Here the target is a density of 8.84 g/cm³ for NbAlPb2O6 (Pmm2), within 0.01 g/cm³, and the quantity we vary is the biaxial strain in the (001) plane. Calculations are done with LDA in VASP. Keep in mind that calculations are available only at -1.5, -0.75, 0, +0.75 and +1.5 %, so the answer has to be one of these settings.

Starting at 0 %, we find 8.81 g/cm³. So far the result is too low. Recall that stretching a crystal usually lowers its density. Following that, we try -1.5 % next and obtain 8.94 g/cm³. With the target bracketed by -1.5 % and 0 %, we choose -0.75 % between them and get 8.88 g/cm³. No setting meets the tolerance. The target of 8.84 g/cm³ lies between the results for -0.75 % and 0 %, which are neighbouring settings, but neither result is close enough. The closer of the two is 0 %, with 8.81 g/cm³. A straight line between the two results reaches 8.84 g/cm³ at about -0.32 %.